# Thickness of a film with (110) faces as a control parameter for the electron affinity of GaAlN2 (P4/mmm)

Calculations with PBE0@PBE in GPAW 26.7.0 are used to find the thickness of a film with (110) faces at which the electron affinity of GaAlN2 (P4/mmm) is 3.090 eV, within 0.010 eV. All values refer to crystal structures that had been relaxed with PBEsol in an earlier step. Only the settings 6.2, 10.3, 14.5 and 18.6 Å are accessible to the calculations.

A first calculation at 10.3 Å gives 2.890 eV. The first result lies below the target, but the direction in which to proceed cannot be inferred from one run. At 14.5 Å, the value is 2.825 eV. The value moved away from the target. Reversing direction, the run at 6.2 Å gives 3.085 eV. The result is within the tolerance, so the search is complete after three runs.